The strain along [100] under uniaxial stress that brings Fe2CoNi (P4/mmm) to a chosen density of states at the Fermi level

The density of states at the Fermi level of Fe2CoNi (P4/mmm) should come to 1.145 states/eV per atom, within 0.005 states/eV per atom. The question is which strain along [100] under uniaxial stress achieves this, and PBE calculations in FLEUR settle it. Before these calculations, the structures had already been relaxed with PBEsol. Runs were possible at a fixed set of values, namely -2.25, -1.5, -0.75 and 0 %.

We start at 0 %. The result is 1.048 states/eV per atom. Starting at one end of the range gave a value below the target. The search can now only go in one direction. It continues with -0.75 %. The result there is 1.083 states/eV per atom.

By a linear estimate, the target lies near -2.08 %. The next run uses the closest setting, -2.25 %. It returns 1.147 states/eV per atom. This result is close enough to the target of 1.145 states/eV per atom. The search is over after three runs.